This search determined the strain along [11-20] under uniaxial stress at which the minimum direct gap of GaInSeS (R3m) equalled 1.031 eV within 0.030 eV, using r2SCAN+D3(BJ) in VASP. Only the settings -3, -1.5, 0, +1.5 and +3 % were open to calculation.

Starting at 0 %, the calculation returned 1.304 eV.

Because the value was too high and the direction of change was not yet known, +3 % was tried next, with a result of 1.036 eV. The target of 1.031 eV was thereby met within the tolerance, and the search ended after two runs.